I wanted to find, among 13 crystals that contain titanium, one with a formation energy of -2.9323 eV/atom give or take 0.1000 eV/atom. Each candidate was calculated in turn with PBE in VASP.

Here is the mean nearest-neighbour distance for each candidate, taken from earlier calculations:

| candidate | mean nearest-neighbour distance (Å) |
|---|---|
| TiWO4 (P2/c) | 1.9461 |
| Ti3AlO6 (R3) | 1.9525 |
| TiTaAlCo (Pmmm) | 2.6892 |
| Ba2SrHf2TiO9 (Cmmm) | 2.1850 |
| Ba2TiNbO6 (P4/mmm) | 2.1976 |
| TiRuC (P-62m) | 2.2863 |
| TiGeO4 (Pnc2) | 1.8875 |
| Li2ScTiRh4 (R-3m) | 2.5870 |
| YTiAl2O6 (P4/mmm) | 1.9862 |
| TiAu (CsCl type) | 2.8345 |
| Ti2N (I4_1/amd) | 2.0518 |
| Ti3Si3S2O2 (C2) | 2.0371 |
| ZrHf2TiN4 (Pmm2) | 2.2257 |

I chose the next candidate using a trend from earlier results: for crystals that contain titanium, a larger mean nearest-neighbour distance mostly means a higher formation energy. The first run, on TiAu, gives -0.3325 eV/atom. With the value too high, the next candidate is Ba2SrHf2TiO9, with a smaller mean nearest-neighbour distance (2.1850 Å). It yields -3.3036 eV/atom. A straight line through the last two results puts the target at a mean nearest-neighbour distance of about 2.2662 Å. Of the candidates left, TiRuC comes nearest with 2.2863 Å, and it gives -0.3035 eV/atom. The straight line through the last two points hits the target around a mean nearest-neighbour distance of 2.1975 Å. Ba2TiNbO6 is closest among the rest, with 2.1976 Å, and gives -2.9861 eV/atom. This is the one, and the search ends here.